Progress report: searching crystals of three elements for a given longitudinal speed of sound

The task is to find, among 11 crystals of three elements, a crystal whose longitudinal speed of sound is 5.216 km/s to within 0.100 km/s. Each candidate is calculated separately using SevenNet with SevenNet-0. Before choosing, I collected the volume per atom of each candidate from earlier calculations, as shown in the following table.

| candidate | structure | volume per atom (Å³) |
|---|---|---|
| YGa3N4 | Pm-3m | 11.419 |
| Zr2SiN4 | Cc | 12.290 |
| GaIn3As4 | Pmm2 | 28.120 |
| Zr3HfO8 | P1 | 12.065 |
| RbCdF3 | cubic perovskite | 18.319 |
| AlCoRh | Pmmm | 16.129 |
| Ti6AlSn | P-6m2 | 17.407 |
| YAlO3 | R-3 | 11.600 |
| NiCu2Rh2 | Immm | 12.753 |
| AgRh2Ru | P3m1 | 15.066 |
| LiSbSe2 | R-3m | 23.584 |

To choose the next candidate, I relied on earlier results for crystals of three elements: in these, a larger volume per atom mostly comes with a lower longitudinal speed of sound.

First I calculated Zr2SiN4, and the longitudinal speed of sound is 6.855 km/s. Since the result is too high, I moved to RbCdF3, whose volume per atom is larger at 18.319 Å³. The result is 4.253 km/s. From a linear estimate over the last two runs, the volume per atom should be about 16.088 Å³. The closest remaining candidate is AlCoRh at 16.129 Å³, which gives 5.298 km/s. With this result, I have found the crystal I was looking for, after three runs.